Among 13 crystals of space group P-42m, one with a mean nearest-neighbour distance of 1.93 Å within 0.03 Å is sought. Each candidate is calculated separately using r2SCAN in VASP.

The following table gives the known mean atomic mass of every candidate.

| candidate | mean atomic mass (u) |
|---|---|
| Al4SbAs2P | 51 |
| Zn4Te2SeS | 78 |
| In4SbAs2P | 95 |
| Ga4SbAs2P | 73 |
| GeSnPb6 | 179 |
| Y2GaInN4 | 52 |
| Al2GaInN4 | 37 |
| ZrHf3O8 | 63 |
| ZrHf2GeO8 | 54 |
| CaZn6CdS8 | 50 |
| Cd4Te2SeS | 102 |
| In4SbAsP2 | 90 |
| AlIn7N8 | 59 |

Earlier results for crystals of space group P-42m show that those with a higher mean atomic mass mostly have a larger mean nearest-neighbour distance. This was used to guide the choice. The first candidate is AlIn7N8, with a mean nearest-neighbour distance of 2.08 Å. Since the value is too high, the next candidate should have a lower mean atomic mass. Al2GaInN4 (37 u) is chosen and gives 1.94 Å. The search ends here, as this crystal fits the target. In total, two runs were made.